Starting from 13 point defects in crystals that contain zirconium, candidates were calculated one by one with PBE in VASP to find one with a defect formation energy of 1.188 eV, within 0.200 eV. The maximum shift of a host atom of each candidate was known from earlier calculations and is listed below.

| candidate | crystal structure | defect | max. shift of a host atom (Å) |
|---|---|---|---|
| Zr2HfN3 | P-3m1 | N vacancy (site 2 of 4), cell of 35 atoms | 0.075 |
| ZrN | Cmcm | Zr vacancy, +2.25% biaxial strain in the (10-10) plane, cell of 31 atoms | 0.128 |
| Zr2TiPtSi4 | Pm | Ti-on-Zr antisite (site 2 of 2), cell of 32 atoms | 0.093 |
| Zr2Hf2C3N | R3m | C-on-N antisite, cell of 32 atoms | 0.020 |
| ZrHf5N6 | P-3m1 | Zr-on-Hf antisite (site 2 of 3), cell of 36 atoms | 0.041 |
| Zr2HfTiSi8 | Cm | Ti-on-Zr antisite, cell of 24 atoms | 0.067 |
| ZrTiSi2 | Pmn2_1 | Zr interstitial, cell of 33 atoms | 3.064 |
| ZrTiSi4 | F222 | Si vacancy (next to 9 Si, 2 Ti and 3 Zr), cell of 35 atoms | 0.093 |
| ZrHfPtS6 | – | Hf vacancy, sheet, cell of 35 atoms | 0.244 |
| ZrHfO4 | Pc | Hf interstitial, cell of 25 atoms | 0.282 |
| Zr2HfTiO8 | I-4 | Zr interstitial, cell of 25 atoms | 0.289 |
| ZrAs | rock salt | As vacancy, cell of 31 atoms | 0.115 |
| ZrNbN2 | P-6m2 | Nb vacancy, cell of 35 atoms | 0.138 |

Earlier results for point defects in crystals that contain zirconium showed that those with a larger maximum shift of a host atom mostly had a higher defect formation energy. This guided the choice of candidates.

The first calculation, for the As vacancy in ZrAs, gave a defect formation energy of 0.419 eV. The result was below the target, and the next candidate was chosen with a larger maximum shift of a host atom. This was the Hf interstitial in ZrHfO4 (0.282 Å), which gave 4.989 eV. This was too high, so a crystal with a smaller maximum shift of a host atom came next: the Zr vacancy in ZrN, with a maximum shift of a host atom of 0.128 Å. It gave 4.115 eV. The search ended without a match. Based on the results obtained and the rule that guided the search, the wanted crystal was expected to have a maximum shift of a host atom between 0.115 Å and 0.128 Å, but none of the untried candidates fell in that range. The closest result was that of the As vacancy in ZrAs, at 0.419 eV.